The target is a lattice parameter c of 9.5533 Å (within 0.0080 Å) for Al3As2P (P3m1). Calculations with GFN1-xTB in tblite 0.8.0 locate the required pressure. We considered exclusively the values 0, 1, 2, 3 and 4 GPa.

A first calculation at 1 GPa returns 9.5904 Å.

The value so far is too high. Since pressure usually shortens the lattice parameters, the next run uses 3 GPa and gives 9.5090 Å.

Following a straight line through the latest pair of runs points to roughly 1.9 GPa. The calculation at 2 GPa returns 9.5485 Å.

This lies within the tolerance of the target, so the search ends after three runs.